It was to be found which of 9 crystals that contain gallium reaches a formation energy of -2.50 eV/atom, within 0.10 eV/atom. For this, the candidates were calculated one at a time with PBE, using Quantum ESPRESSO. The candidates are listed below together with their mean atomic mass, known from before.

```
candidate	mean atomic mass (u)
Sc3Zn2GaO8 (R-3m)	33.1
Ga2CO (P3m1)	41.9
GaIn2N3 (P-3m1)	56.9
Cr3Ga (Pm-3n)	56.4
Al2Ga5As5P2 (R3m)	59.9
Al5GaWO12 (P1)	30.6
Al3Ga2As4P (R3m)	55.1
AlGaBiP (P1)	84.2
YSc2AlGa2N6 (Pmm2)	35.8
```

Among crystals that contain gallium, earlier results indicate that the formation energy is mostly higher where the mean atomic mass is higher. This served as a guide in the search. The first candidate taken was AlGaBiP, and its formation energy came out as -0.12 eV/atom. The result exceeded the target, and Ga2CO, whose mean atomic mass was 41.9 u, was chosen for its lower mean atomic mass. It gave -0.45 eV/atom. Too high a result was obtained, and the next candidate, Al5GaWO12, was picked for its lower mean atomic mass of 30.6 u. Its result is -2.52 eV/atom. This crystal is therefore the one that was looked for, and the search was ended there.